## Tuning the uniaxial stress of NbCo2Pt (P4/mmm) by strain along [110] under uniaxial stress

We searched for the strain along [110] under uniaxial stress that brought the uniaxial stress of NbCo2Pt (P4/mmm) to -3.54 GPa, to within 0.80 GPa, using PBEsol calculations in VASP 6.6.1. Only a fixed set of settings was available for the simulations: -2, -1, +1 and +2 %.

The search began at +1 %, which gave 3.66 GPa. The value so far was too high. Since more stretching needs more tensile stress, the next run used -1 %, which gave -4.09 GPa. This matched -3.54 GPa closely enough, and the search was complete.